**Which pressure gives GePb2C (P3m1) the wanted mean nearest-neighbour distance**

The mean nearest-neighbour distance of GePb2C (P3m1) was to be brought to 2.5582 Å, within 0.0030 Å, by choosing the pressure. Each run used rev-vdW-DF2 in Quantum ESPRESSO. Runs were possible only at 0, 1, 2 and 4 GPa.

The search started at 0 GPa, which gave 2.5709 Å.
The last value came out too high. As pressure usually brings the atoms closer together, the appropriate side was clear, and 2 GPa produced 2.5448 Å.
From a straight line through the last two points, the target lay at about 1.0 GPa. A run at the nearest available setting, 1 GPa, returned 2.5594 Å.
This was within the tolerance, and the search for 2.5582 Å ended after three runs.